Among 12 crystals that contain antimony, we look for a band gap of 0.7 eV. Anything within 0.1 eV will do. The band gap comes from r2SCAN calculations in GPAW, done for one candidate after another. All structures had already been relaxed with PBE. The calculations here used those structures. The mean atomic mass needs no new calculation. Here are the known values for all candidates.

| candidate | mean atomic mass (u) |
|---|---|
| K2Pb2SbP (P3m1) | 107.55 |
| InSb (zinc blende) | 118.29 |
| Al4Ga2Sb4AsP (P3m1) | 70.03 |
| Al5Sb2P3 (C2) | 47.14 |
| NbFeSb (half-Heusler) | 90.17 |
| GaInSbP (P3m1) | 84.32 |
| Ga4Sb2AsP (Pm) | 78.54 |
| AuGe2SbTe5 (P3m1) | 122.44 |
| In8Sb3As3P2 (P3m1) | 98.16 |
| Al4SbAsP2 (Cm) | 45.82 |
| AlGaSbAs (Cm) | 73.35 |
| TaNbSb2 (Imm2) | 129.34 |

We can use a trend seen in crystals that contain antimony. Those with a higher mean atomic mass mostly have a smaller band gap.

We begin with TaNbSb2. Its calculated band gap is 0.0 eV. Since the value is too low, a crystal with a lower mean atomic mass is chosen next. This is NbFeSb, with 90.17 u, and it gives 0.7 eV. That is our crystal. In total we made two runs.